Question: for which biaxial strain in the (0001) plane is the volume per atom of Si4SnC (P3m1) equal to 18.89 Å³, within 0.05 Å³? I settle it with calculations at the r2SCAN level in VASP 6.6.1. The settings available to me are -1.6, -0.8, 0, +0.8 and +1.6 %, and nothing in between.

At 0 % I obtain 18.78 Å³. So far the value is too low. From physics, stretching a crystal usually gives it more volume. I therefore continue with +1.6 %, and the result is 19.26 Å³. With the target between the values at 0 % and +1.6 %, I go to +0.8 % and find 19.02 Å³. The results for 0 % and +0.8 % lie on either side of the target of 18.89 Å³, and there is no setting between them. Neither is within the tolerance. The closer one is 0 %, with 18.78 Å³. By linear interpolation the target corresponds to about +0.37 %.

Here is the full list of runs, kept in the order I ran them.

| strain (%) | volume per atom (Å³) |
|---|---|
| 0 | 18.78 |
| 1.6 | 19.26 |
| 0.8 | 19.02 |